Using HSE06@PBE in GPAW, we look for the thickness of a film with (010) faces at which the band gap of Ga2InN3 (Imm2) comes to 1.640 eV, with a tolerance of 0.010 eV. We first relax all structures with PBE and then carry out the calculations on them. Only the settings 5, 10, 15 and 20 Å are open to us for calculations.

We start at 15 Å and obtain 1.673 eV. The value lies above the target. Since a single run does not tell us the direction, we try 20 Å next and obtain 1.635 eV. This meets the target of 1.640 eV within the tolerance, and the search finishes after two runs.